I am looking for a crystal among 11 crystals that contain nickel whose maximum zone-centre phonon frequency without LO shift is 700.7 cm⁻¹, within 20.0 cm⁻¹. Each candidate is calculated in turn with MACE-MPA-0 in MACE 0.3.16.

The candidates and their known mean atomic masses are:

| candidate | structure | mean atomic mass (u) |
|---|---|---|
| Ni2AgGe | Heusler | 74.5 |
| Al4CoNiPt2 | Pm | 77.0 |
| TiAlNi | P3m1 | 44.5 |
| MnFe2NiB4 | Pm | 33.6 |
| Ni8CN | Fm-3m | 49.6 |
| CoNiC2 | P4/mmm | 35.4 |
| NiPd3 | C2/c | 94.5 |
| NiRuSiGe | Pm | 65.1 |
| NiPt3Si4 | I4mm | 94.5 |
| NiCuAuSn | Pmn2_1 | 109.5 |
| Ni4CuAuSn2 | R-3m | 91.6 |

For crystals that contain nickel, earlier results suggest that a higher mean atomic mass mostly goes with a lower maximum zone-centre phonon frequency without LO shift, and the choice of candidates follows this.

First candidate: Ni8CN, with a maximum zone-centre phonon frequency without LO shift of 599.6 cm⁻¹.

Below target. The next choice is MnFe2NiB4, with a lower mean atomic mass of 33.6 u, giving 706.0 cm⁻¹.

This is the crystal that was looked for, so the search ends here.